Finding a target volume per atom for PtMo (Pmma) by varying the biaxial strain in the (010) plane

Our question is simple to state: what biaxial strain in the (010) plane brings the volume per atom of PtMo (Pmma) to 15.37 Å³, to within 0.02 Å³? Calculations with MACE-MPA-0 in MACE will tell us. Runs are available at 0, +0.75, +1.5 and +2.25 % and at no other settings.

The first run, at 0 %, gives 15.20 Å³. It helps to recall that stretching a crystal usually gives it more volume. With the value too low, this points us toward +0.75 %, which gives 15.36 Å³. This is within the tolerance of the target, so the search ends here after two runs.